Here we look for the thickness of a film with (110) faces at which the ionisation energy of MgSiN2 (I-42d) equals 5.054 eV, within 0.020 eV, based on PBEsol calculations in VASP. Runs are available only at the following settings: 4.9, 6.5, 8.1 and 9.8 Å.

The first calculation is done at 8.1 Å and comes out at 5.348 eV. Too high so far. To find out which way to move, a second run is done at 4.9 Å, with a result of 5.059 eV. The result lies within the tolerance, and the search is finished.